Using Stillinger-Weber in LAMMPS, I calculated the Young's modulus for one candidate at a time, to find which of 15 crystals of four elements reaches 94 GPa within 2 GPa.

As a starting point, here are the mean nearest-neighbour distances of the candidates from earlier calculations.

| candidate | mean nearest-neighbour distance (Å) |
|---|---|
| Cd4Hg2Se3S3 (P3m1) | 2.56 |
| Zn3CdHg2S6 (Cm) | 2.39 |
| Zn3CdSe2S2 (Fmm2) | 2.41 |
| Cd5HgTeSe5 (P3m1) | 2.63 |
| ZnCdHgTe3 (P3m1) | 2.71 |
| ZnHg3Te3S (Pmm2) | 2.60 |
| Zn4HgSe2S3 (Cm) | 2.40 |
| Zn2Cd3Se2S3 (R3m) | 2.45 |
| Zn4Te2SeS (P1) | 2.47 |
| Cd12TeSe2S9 (P31m) | 2.54 |
| Zn4HgSe2S3 (R3m) | 2.40 |
| Zn3HgTe2Se2 (Cm) | 2.55 |
| Hg8Te6SeS (Amm2) | 2.67 |
| Zn2CdHgTe4 (I-4) | 2.69 |
| Cd4HgTe4Se (R3m) | 2.74 |

To choose the next candidate, I relied on earlier results for crystals of four elements: those with a larger mean nearest-neighbour distance mostly show a lower Young's modulus.

The first calculation, for ZnCdHgTe3, gave 48 GPa.

The result being too low, the next candidate was Zn3CdSe2S2, which has a smaller mean nearest-neighbour distance (2.41 Å). It gave 93 GPa.

That result identifies the crystal I was looking for, and no further candidates were examined.